## Biaxial strain in the (001) plane needed to reach a target band gap for TiWO5 (Pmn2_1)

Using SIESTA 5.4.2 with PBE, we look for the biaxial strain in the (001) plane at which the band gap of TiWO5 (Pmn2_1) comes to 1.36 eV, to within 0.03 eV. Sampling is restricted to -1.6, -0.8, 0, +0.8 and +1.6 %, with nothing in between.

Starting at 0 % yields 1.12 eV. One point cannot show which way raises the value, so a second run is made at -0.8 %: 0.99 eV. From the last two results, a straight line suggests roughly +1.48 %. The nearest choice is +1.6 %, which gives 1.37 eV. The target of 1.36 eV is met within the tolerance, and the search is complete after three runs.